# Determination of the biaxial strain in the (0001) plane giving a set electronic permittivity for Al5As4P (R3m)

Task: find the biaxial strain in the (0001) plane at which Al5As4P (R3m) has an electronic permittivity of 9.369 (tolerance 0.007). Method: PBEsol, in VASP. Runs can be made only at -1, -0.5, 0, +0.5 and +1 %.

Starting at 0 %: 9.289. The result falls short of the target. To find the direction, a second run is made at +1 %, giving 9.371. That meets the target of 9.369 within the tolerance, so no further run is needed.